This entry determines the biaxial strain in the (100) plane at which NaLaTi2O6 (I-42m) attains a volume per atom of 11.39 Å³, within a tolerance of 0.03 Å³. The calculations use PBEsol and were run in CP2K. It should be understood that results can be obtained solely at -2.4, -1.2, 0, +1.2 and +2.4 %.

The search begins at 0 %, where the value obtained is 11.46 Å³. At this stage the result is too high. It is known that stretching a crystal usually gives it more volume, and the search therefore moves to -2.4 %, where the value is 11.11 Å³. The target lies between the results at -2.4 % and 0 %, so the next run is at -1.2 %, between the two. It gives 11.29 Å³. For the neighbouring settings -1.2 % and 0 %, the results lie on either side of the target of 11.39 Å³. Neither is close enough to it. A linear estimate puts the target at about -0.5 %, and the closest of the available settings is 0 %, which gives 11.46 Å³.